Biaxial strain in its plane required for a chosen band gap in SnS2 (single layer)

Using GPAW at the HSE06@PBE level, we searched for the biaxial strain in its plane giving SnS2 (single layer) a band gap of 2.466 eV, within 0.005 eV. Relaxation of the structures had been done with r2SCAN ahead of these runs. We can carry out calculations at -2.4, -1.2, 0, +1.2 and +2.4 %, and at no other settings.

We started at 0 %, which gives 2.437 eV. This falls short of the target. To find the direction, a second run at +2.4 % was needed, and it gives 2.469 eV. That meets the tolerance, and the search finishes after two runs. Between the runs, an exact 2.466 eV corresponds to roughly +2.18 %.